### Selecting from crystals that contain caesium by Debye temperature

Which of 11 crystals that contain caesium has a Debye temperature of 180.46 K, within 3.00 K? The Debye temperature is calculated with PBEsol in CP2K 2026.2, one candidate at a time. The mean atomic mass of each candidate is already known:

```
candidate           structure  mean atomic mass (u)
CsPbBr3      cubic perovskite                 116.0
CsMo2BiO8               P-3m1                  55.1
CsSnBr3      cubic perovskite                  98.3
Cs5Sr2Bi3              I4/mmm                 146.7
CsNbO3                   P4mm                  54.8
CsKIBr                   P4mm                  94.7
CsSrBr3      cubic perovskite                  92.0
CsPbI3       cubic perovskite                 144.2
Cs2Cd2Br5Cl            I4/mmm                  92.6
CsPbCl3      cubic perovskite                  89.3
CsLiI2                  P-3m1                  98.4
```

Among crystals that contain caesium, a higher mean atomic mass mostly goes with a lower Debye temperature, according to earlier results. The choice of candidate follows this.

The search starts with CsLiI2, which gives 121.38 K. The value falls short, so the next candidate has a lower mean atomic mass: CsMo2BiO8 (55.1 u), giving 179.93 K. This crystal is the one that was looked for, so the search ends here.